This search covers 10 crystals that contain nitrogen. The goal is a Debye temperature of 284 K, within 20 K. Candidates are calculated one at a time with PET-MAD-S 1.6+D3(BJ) in UPET.

Previous calculations provide the volume per atom for all candidates. They are listed in the following table.

| candidate | structure | volume per atom (Å³) |
|---|---|---|
| Ga3In2N5 | C2 | 12.79 |
| HfSi4GeN8 | F-43m | 9.22 |
| YScInN3 | Pmmm | 12.78 |
| Hf3Si3N8 | R3 | 11.43 |
| GaN | wurtzite | 11.27 |
| Si3Ge3N8 | C2 | 10.26 |
| Sn3N4 | P6_3/m | 16.60 |
| GaInAsN | P3m1 | 18.66 |
| Sc5Al3N8 | Cmm2 | 10.07 |
| SiGe5N8 | F-43m | 9.49 |

We know something about crystals that contain nitrogen from earlier results. When their volume per atom rises, their Debye temperature mostly falls. So a candidate with a larger volume per atom likely has a lower Debye temperature. We begin with SiGe5N8, which gives 853 K. The last result is too high. We therefore try Sn3N4, whose volume per atom of 16.60 Å³ is larger. This gives 298 K. The tolerance is met. We have found the crystal we were looking for.